## The biaxial strain in the (0001) plane that gives AlInO3 (R-3c) a chosen minimum direct gap

Runs with PBE in VASP determine the biaxial strain in the (0001) plane at which AlInO3 (R-3c) has a minimum direct gap of 1.838 eV, within 0.020 eV. Runs are possible at -1, 0, +1 and +2 % only.

At 0 %, the first calculation gives 1.976 eV. That exceeds the target. To learn which way to go, a second run at +2 % follows and returns 1.661 eV. A straight line through the last two runs reaches the target at about +0.9 %. The nearest available setting is +1 %, and it gives 1.837 eV. This meets the target of 1.838 eV within the tolerance, so no further run follows.